Our target is a mean nearest-neighbour distance of 2.664 Å for GaAl3As4 (Amm2), within 0.010 Å. We vary the share of As replaced by Sb and calculate each setting with r2SCAN in GPAW. We restrict the search to 0, 25, 50, 75 and 100 %, since the setup allows runs at these settings only.

The first run, at 0 %, gives 2.459 Å. At the outermost setting the first run gives a value that is too low. The remaining candidates all lie on one side, and the next run, with 50 %, gives 2.533 Å. The change goes the right way but does not reach the target yet. A run further on, at 75 %, gives 2.574 Å. We move in the right direction but fall short, so the next run is at 100 %, further on. It yields 2.663 Å. This lies within the tolerance, and the search closes after four runs.